# Screening crystals that contain titanium by maximum zone-centre phonon frequency without LO shift

There are 16 crystals that contain titanium to choose from. We want one whose maximum zone-centre phonon frequency without LO shift is 1300 cm⁻¹, to within 30 cm⁻¹. The maximum zone-centre phonon frequency without LO shift is calculated for each candidate in turn, with Quantum ESPRESSO at the PBE level.

Known values of mean atomic mass for the candidates:

| candidate | structure | mean atomic mass (u) |
|---|---|---|
| YTiO3 | cubic perovskite | 36.95 |
| TiC3O8 | C2/m | 17.66 |
| SrTiO3 | I4/mcm | 36.70 |
| Sr2TiSnO6 | I4/m | 43.78 |
| TiO2 | I4_1/amd | 26.62 |
| Ti2PBr | P-6m2 | 51.65 |
| TiMo | Cmmm | 71.91 |
| TiO2 | P6_222 | 26.62 |
| TiFe | CsCl type | 51.86 |
| TiZn | CsCl type | 56.62 |
| TiAlC2 | R-3m | 24.72 |
| Ti3AlC | Pm-3m | 36.52 |
| ZrHfTi2O8 | I-4 | 41.12 |
| TiH2 | fluorite | 16.63 |
| Ti3CN2 | P-3m1 | 30.60 |
| Ba2TiPbO6 | Amm2 | 62.57 |

The choice is guided by earlier results for crystals that contain titanium. They show that a higher mean atomic mass mostly comes with a lower maximum zone-centre phonon frequency without LO shift.

1. The first candidate is TiO2 (I4_1/amd). Its maximum zone-centre phonon frequency without LO shift comes out as 600 cm⁻¹.
2. The result is below the target. The next candidate should have a lower mean atomic mass. We take TiH2, whose mean atomic mass is 16.63 u, and get 1284 cm⁻¹.

This is the crystal the search was after. It took two runs to find it.